Target: a longitudinal speed of sound of 5.45 km/s, within 0.06 km/s. Candidates: 11 crystals that contain niobium. I calculate them one by one with PET-OMat-S, in UPET 0.3.1. Each candidate with its known mean atomic mass:

```
candidate            mean atomic mass (u)
NbNi2PtSi4 (Pm)                     64.71
Nb2Al3Ni (P6_3/mmc)                 54.24
TiNbSi2 (Pmm2)                      49.24
TiNbCN (I4_1md)                     41.70
TaNbWC3 (P3m1)                      82.29
Ta3NbN4 (Imm2)                      86.47
TaNbAs2 (Imm2)                     105.92
TiNbSi2Ge2 (C2)                     57.03
TaNbAl12W2 (Pmmm)                   60.33
NbPtIrMo5 (Pmm2)                   119.99
Ta5NbC2N4 (Imm2)                    89.81
```

Previous results for crystals that contain niobium link mean atomic mass and longitudinal speed of sound. Those with a higher mean atomic mass mostly have a lower longitudinal speed of sound, and I choose on that basis.

1. First candidate: Nb2Al3Ni. Result: 7.01 km/s.
2. Too high. Moving to a higher mean atomic mass, the next choice is Ta3NbN4 (86.47 u), which yields 6.94 km/s.
3. The result is above the target, so the next pick has a higher mean atomic mass. That is TaNbAs2, with 105.92 u, and it gives 5.40 km/s.

This crystal fits, which ends the search.